Screening crystals of space group P-6m2 for a given maximum zone-centre phonon frequency without LO shift

The maximum zone-centre phonon frequency without LO shift of 13 crystals of space group P-6m2 is calculated one candidate after another with PET-OMat-S in UPET, until one is within 20.00 cm⁻¹ of 154.77 cm⁻¹.

The table below lists the bulk modulus of each candidate, taken from earlier calculations.

```
candidate   bulk modulus (GPa)
CaMg4Sc                   35.3
Al2NiAgSn2                64.7
K6AsP                     12.7
Na6SiS                    19.2
WMoN2                    354.3
TaNbGaCo3                196.4
LaCeAl2Sn2                56.3
Ca3Te2Se                  38.8
YNbSN2                   151.8
Mn6GaBi                   70.9
Zr3Hf2Ga                  94.8
NbCo6W                   238.1
TaVC2                    231.8
```

For crystals of space group P-6m2, earlier results indicate that the maximum zone-centre phonon frequency without LO shift is mostly higher when the bulk modulus is higher. This rule guided the next choice. The first candidate is Na6SiS, with a maximum zone-centre phonon frequency without LO shift of 234.96 cm⁻¹. The result is too high, so a crystal with a lower bulk modulus is chosen next: K6AsP, with 12.7 GPa. It gives 146.79 cm⁻¹. This is the crystal being searched for, and the search ends after two runs.